# Crystals with the cubic perovskite structure that contain hydrogen: looking for a given Debye temperature

Our goal is a Debye temperature of 196 K, within 10 K, among 8 crystals with the cubic perovskite structure that contain hydrogen. We run PBEsol in Quantum ESPRESSO on one candidate at a time. For each candidate, the volume per atom is known from previous calculations:

```
candidate  volume per atom (Å³)
CsCaH3                    18.68
BaLiH3                    12.29
CsSrH3                    22.08
CsBaH3                    26.90
LiPbH3                    10.45
LiSrH3                    10.54
KMgH3                     12.51
CsCdH3                    15.17
```

Among crystals with the cubic perovskite structure that contain hydrogen, a larger volume per atom mostly goes with a lower Debye temperature, according to earlier results. That helps us decide which candidate to try.

First we calculate KMgH3 and get 618 K. To bring the result down, we choose CsBaH3, whose volume per atom of 26.90 Å³ is larger. Its result is 189 K. This crystal meets the target of 196 K within the tolerance, so we stop after two runs.